Finding the biaxial strain in its plane that gives MoS2 (single layer) the film height I want

The aim is to locate the biaxial strain in its plane for which the film height of MoS2 (single layer) comes to 3.10 Å within 0.01 Å, using MACE-MPA-0+D3(BJ) in MACE. Only 0, +1, +2 and +4 % are available as settings for the runs.

The first run, at 0 %, gives 3.12 Å.

The first run used the setting at the very end of the range, and its result was too high, so the search continued with the settings on the only side left, beginning with +1 %. It gave 3.10 Å.

That is within the tolerance of the target, so the search stops here.